The search covers 11 crystals that contain nitrogen for a minimum direct gap of 1.7 eV ± 0.1 eV. Each candidate is calculated separately with LDA in GPAW. Before the calculations, each structure was relaxed with PBEsol.

Known mean atomic mass for all candidates is listed below.

```
candidate	structure	mean atomic mass (u)
ZnGeN2	I-42d	41.5
YAlGa2N4	P-42m	38.9
Al5Ga3N8	Cm	28.5
Ca2HN	P-3m1	23.8
YScInN3	I4mm	48.5
Si2N2O	Cmc2_1	20.0
AlGa2N3	P3m1	34.7
YScInN3	Imm2	48.5
CdCN2	I-42d	38.1
NaLi3H8N4	I-4	6.7
ScGaN2	P2/m	35.7
```

The choice is guided by earlier results for crystals that contain nitrogen: where the mean atomic mass is higher, the minimum direct gap is mostly smaller.

The search starts with NaLi3H8N4: minimum direct gap is 2.7 eV. To bring the value down, Ca2HN (mean atomic mass 23.8 u, so higher) is tried: 1.8 eV. The result lies within the tolerance, so the search stops at this crystal.